The task is to find, among 10 crystals of four elements, one with a mean nearest-neighbour distance of 1.9085 Å, to within 0.0200 Å. Each candidate is calculated separately with PET-OMAD-S in UPET. Each candidate's mean atomic mass is known from the start and appears in the following table.

| candidate | structure | mean atomic mass (u) |
|---|---|---|
| Ba2TiPbO6 | Pmm2 | 62.6 |
| Zr2TaVSi4 | Pmmm | 65.8 |
| ZnCu2SiTe4 | I-42m | 91.4 |
| ZrHf3CN3 | Amm2 | 85.1 |
| Al3Ga2Sb3As2 | Cm | 73.6 |
| Al2Ga2AsP3 | Pm | 45.2 |
| Mg2VInO6 | Cc | 31.0 |
| Al2In2As3N | R3m | 65.3 |
| TaVSiGe | Pmmm | 83.2 |
| Na2TaNbO6 | P4/mmm | 41.6 |

Within crystals of four elements, the mean nearest-neighbour distance has mostly been larger where the mean atomic mass is higher, according to earlier results. This rule, limited to crystals of four elements, steers the choice of candidates.

The first candidate is Ba2TiPbO6, with a mean nearest-neighbour distance of 2.1408 Å.

Because this is too high, we try Na2TaNbO6, which has a lower mean atomic mass (41.6 u), and obtain 2.1348 Å.

Since the result lies above the target, we turn to a crystal with a lower mean atomic mass. This is Mg2VInO6, at 31.0 u, and it gives 1.8995 Å.

This is close enough to 1.9085 Å, so this crystal is the answer to the search.